The question for ZrHfO4 (P-4m2) is this: at which pressure does its density come to 8.409 g/cm³, within 0.020 g/cm³? Calculations with r2SCAN in VASP will tell us. We should keep in mind that runs are possible only at 0, 2.5, 5 and 10 GPa.

At 0 GPa, the first calculation gives a value of 8.306 g/cm³.

We know that pressure raises the density. With the current value too low, this points us toward 5 GPa, and the run there gives 8.512 g/cm³.

The straight line through the two most recent runs crosses the target at about 2.5 GPa. Taking the closest available setting, 2.5 GPa, we find 8.411 g/cm³.

That falls within the tolerance, so no further runs are needed, and the search is complete after three runs.

All of the runs described above appear in the table below, which keeps them in the order in which they were made.

```
pressure (GPa)  density (g/cm³)
0                         8.306
5                         8.512
2.5                       8.411
```